# Crystals that contain iodine screened for band gap

The task is to find which of 11 crystals that contain iodine has a band gap of 1.302 eV, within 0.090 eV. The band gap is calculated for one candidate at a time with rev-vdW-DF2 in CP2K 2026.2.

Values of volume per atom for each candidate, from earlier calculations, are listed below.

| candidate | structure | volume per atom (Å³) |
|---|---|---|
| Sb4PI | P4mm | 31.416 |
| Hg2ICl | I4mm | 32.597 |
| As4PI | P4mm | 24.531 |
| HfI4 | P2/c | 41.174 |
| BiSeI | Pnma | 34.169 |
| V2TeI2O | P4mm | 23.215 |
| PbI2 | P3m1 | 44.196 |
| WMoP2I2 | P-6m2 | 21.678 |
| ZrIN | R-3m | 21.316 |
| Au2ICl | P4mm | 26.112 |
| Bi2Se2IBr | Pmn2_1 | 32.523 |

Earlier results show that band gaps of crystals that contain iodine mostly rise with their volumes per atom. The choice of candidates follows this.

The search starts with V2TeI2O, which gives 0.000 eV. The result falls short of the target. The next candidate has a larger volume per atom: Hg2ICl (32.597 Å³), which gives 1.413 eV. Fitting a straight line to the last two points, the target corresponds to a volume per atom near 31.860 Å³. Sb4PI, at 31.416 Å³, is the nearest candidate left and yields 0.000 eV. Below target. Next is Bi2Se2IBr, with a larger volume per atom (32.523 Å³). Result: 1.309 eV. This is the required crystal. The search is complete after four runs.